Finding the biaxial strain in its plane that gives Pt3SeS5 (single layer) a wanted minimum direct gap

Question: at what biaxial strain in its plane is the minimum direct gap of Pt3SeS5 (single layer) equal to 1.809 eV, within 0.008 eV? Method: WC calculations with FLEUR MaX-R8.1. The structures themselves were relaxed with PBEsol, not with the method used for the values. Keep in mind that runs can be done at 0, +0.75, +1.5 and +2.25 % and nowhere in between.

The search begins at +2.25 %, which gives 1.686 eV.

The first result, taken at an end of the range, was too low. That leaves settings on one side only, so we go on with +0.75 %, which yields 1.811 eV.

The result is within the tolerance, so no more runs are needed. The search took two runs.